The task is to find which of 11 crystals that contain iron has a maximum zone-centre phonon frequency without LO shift of 460 cm⁻¹, within 10 cm⁻¹. The maximum zone-centre phonon frequency without LO shift is calculated for one candidate at a time, with PBE in Quantum ESPRESSO 7.5.

The mean atomic mass of every candidate is already known. It is listed below.

```
candidate              mean atomic mass (u)
VFeSb (half-Heusler)                     76
FePt3 (Cu3Au type)                      160
Cs2LiFeF6 (P-3m1)                        44
Ti2MnFe (P4/mmm)                         52
FeSi (P2_13)                             42
Fe3HgC (Pm-3m)                           76
NbFeSb (half-Heusler)                    90
Fe3Pt (Cu3Au type)                       91
LiTl2FeF6 (P-3m1)                        59
TiFe2Mo (P4/mmm)                         64
FeNi2 (I4/mmm)                           58
```

The candidates are crystals that contain iron. For such crystals that contain iron, earlier results link a higher mean atomic mass with a lower maximum zone-centre phonon frequency without LO shift in most cases. The choice relies on this link.

The first candidate is Ti2MnFe. Its maximum zone-centre phonon frequency without LO shift comes out at 340 cm⁻¹. The value falls short. A lower mean atomic mass should help. FeSi has 42 u and gives 465 cm⁻¹. This crystal is the one sought. The search ends.